Calculations with Tersoff in LAMMPS 22 Jul 2025 are used to find the strain along [11-20] under uniaxial stress at which the transverse strain of SiC (P3m1) equals -0.09 % within 0.02 %. Only the settings -1.6, -0.8, +0.8 and +1.6 % are available for calculation, and no values in between can be run.

Starting at +1.6 %, the result is -0.19 %.
It is known that a crystal that is stretched in one direction usually shrinks across it. Because the current value is too low, the next run used -0.8 % and obtained 0.11 %.
The last two runs, joined by a straight line, point to about +0.80 %. At +0.8 %, the nearest available setting, the result is -0.10 %.
This is within the tolerance. The search is complete after three runs.